**The effective hole mass of crystals that contain magnesium and a search for a set value**

Among 14 crystals that contain magnesium, we search for an effective hole mass of 0.303 mₑ, with a tolerance of 0.050 mₑ. The effective hole mass is calculated for one candidate after another, with r2SCAN in VASP.

Below is the band gap of each candidate. These numbers are from earlier calculations.

\begin{tabular}{lr}
\hline
candidate & band gap (eV) \\
\hline
Na2MgSiO4 (C222\_1) & 4.457 \\
Mg3Zn3Te5Se (P3m1) & 1.449 \\
MgSc4ZnO8 (F-43m) & 4.185 \\
Mg2SeS (Cm) & 3.592 \\
MgPb2Te2Se (I4/mmm) & 1.008 \\
Mg2TeS (P-4m2) & 2.185 \\
Ba3MgO4 (Pm-3m) & 1.085 \\
Ca2Mg4Bi3P (P3m1) & 0.957 \\
Ca2MgSe3 (P-3m1) & 2.677 \\
Mg6CdTe4Se3 (R3m) & 1.782 \\
Mg7HgTe8 (Pm) & 1.738 \\
Mg3ZnSi2O8 (R-3m) & 4.550 \\
MgCd2HgTe2S2 (Cm) & 0.479 \\
Mg2PbSe2S (Cmc2\_1) & 2.485 \\
\hline
\end{tabular}

Among crystals that contain magnesium, a larger band gap mostly goes with a larger effective hole mass. This is known from earlier results. It guided my choice. The first candidate is Na2MgSiO4. Its effective hole mass comes out as 3.208 mₑ. This is too high. So we pick a crystal with a smaller band gap: MgCd2HgTe2S2, with 0.479 eV. It gives 0.274 mₑ. This is within the tolerance. So this crystal is the one, found after two runs.